## Searching crystals that contain tantalum for a wanted density of states near the Fermi level

Which of these 8 crystals that contain tantalum has a density of states near the Fermi level of 0.17 states/eV per atom, within 0.04 states/eV per atom? We calculate the density of states near the Fermi level for one candidate at a time, using r2SCAN in the unnamed plane-wave code.

Before we start, the table shows the known mean atomic mass of every candidate.

<table>
<tr><th>candidate</th><th>mean atomic mass (u)</th></tr>
<tr><td>TiTaRuW (F-43m)</td><td>128.43</td></tr>
<tr><td>Ta3Ge (Pm-3n)</td><td>153.87</td></tr>
<tr><td>Ta3MoN4 (P-6m2)</td><td>86.85</td></tr>
<tr><td>TiTaAlMo (P4mm)</td><td>87.94</td></tr>
<tr><td>TaNbN2 (Pmm2)</td><td>75.47</td></tr>
<tr><td>HfTa3C4 (Pm-3m)</td><td>96.17</td></tr>
<tr><td>TaRh3 (Cu3Au type)</td><td>122.42</td></tr>
<tr><td>TiTaW2 (Heusler)</td><td>149.12</td></tr>
</table>

We can use a trend seen in earlier results for crystals that contain tantalum. Those with a higher mean atomic mass mostly have a higher density of states near the Fermi level, which tells us where to look. Our first candidate, Ta3Ge, gives 1.05 states/eV per atom. That is too high, so next we try a crystal with a lower mean atomic mass: TiTaAlMo, whose mean atomic mass is 87.94 u. It gives 0.48 states/eV per atom. Since the result is too high, the next candidate should have a lower mean atomic mass. We take TaNbN2 (75.47 u) and get 0.04 states/eV per atom. A linear estimate based on the last two results points to a mean atomic mass of about 79.15 u. We pick Ta3MoN4, whose mean atomic mass of 86.85 u is nearest among the remaining crystals, and get 0.37 states/eV per atom. This search ends without finding the crystal we wanted. According to the results so far and the rule we used to choose candidates, its mean atomic mass should lie between 75.47 u and 86.85 u. None of the untried candidates has a mean atomic mass in that range. Over all four runs, the closest result was the one for TaNbN2, at 0.04 states/eV per atom.